**Locating a specified transverse speed of sound among crystals that contain germanium**

The search covers 17 crystals that contain germanium and stops at one whose transverse speed of sound is 2.0 km/s, within 0.1 km/s. Calculations use LDA in SIESTA 5.4.2, one candidate per run. For all candidates, the mean atomic mass is known beforehand:

| candidate | structure | mean atomic mass (u) |
|---|---|---|
| Si7Ge | I-42m | 34 |
| CoSiGe | P4/nmm | 53 |
| CaAg2GeO4 | I-42m | 49 |
| CdGeSe | P3m1 | 88 |
| Ge3Pb | P-4m2 | 106 |
| CoPtGe2 | P2_1 | 100 |
| HfTaGe2 | P4/mmm | 126 |
| Mg4SiGe | P4/mmm | 33 |
| Li2CuGe | F-43m | 38 |
| LiAgGeN2 | P-4m2 | 43 |
| NaAlGe | half-Heusler | 41 |
| GeSb2O6 | P-31m | 46 |
| ZnGeSe | P3m1 | 72 |
| MgGeN2 | P3m1 | 31 |
| CdAg2GeTe4 | I-42m | 114 |
| GeSe | rock salt | 76 |
| CoGe2 | fluorite | 68 |

The choice of candidate follows a trend from earlier results for crystals that contain germanium: where the mean atomic mass is higher, the transverse speed of sound is mostly lower.

1. The first run, for GeSe, yields a transverse speed of sound of 3.0 km/s.
2. The result lies above the target. Next is Ge3Pb, whose mean atomic mass of 106 u is higher, and the calculation gives 2.1 km/s.

That is within the tolerance, which ends the search with this crystal.